Maximum zone-centre phonon frequency without LO shift among crystals of space group I4/mmm

Out of 9 crystals of space group I4/mmm, which one has a maximum zone-centre phonon frequency without LO shift of 470.24 cm⁻¹ (within 10.00 cm⁻¹)? To find out, we calculated the maximum zone-centre phonon frequency without LO shift for the candidates one after the other, using PBEsol in VASP.

For each candidate, the mean nearest-neighbour distance is known from previous calculations:

| candidate | mean nearest-neighbour distance (Å) |
|---|---|
| YNi2P2 | 2.39 |
| Hf2Hg | 3.02 |
| Sc3InN4 | 2.23 |
| ZrCo2Si2 | 2.35 |
| TaAu2 | 2.81 |
| Hf2TaC3 | 2.25 |
| Al2Fe | 2.47 |
| Ag3BrCl2 | 2.70 |
| FeCo4 | 2.43 |

Among crystals of space group I4/mmm, earlier results show that a lower maximum zone-centre phonon frequency without LO shift is mostly found where the mean nearest-neighbour distance is larger. This guided our choice.

1. We started with Sc3InN4, which gives 525.08 cm⁻¹.
2. Since this is too high, the next candidate should have a larger mean nearest-neighbour distance. We chose Hf2TaC3 (2.25 Å) and got 661.37 cm⁻¹.
3. This goes against the rule of thumb: Hf2TaC3 takes us further from the target. Clearly the mean nearest-neighbour distance does not decide everything, so we continued. Since the result is too high, the next candidate has a larger mean nearest-neighbour distance. Al2Fe (2.47 Å) gives 470.66 cm⁻¹.

This crystal fits the target of 470.24 cm⁻¹, and the search ends after three runs.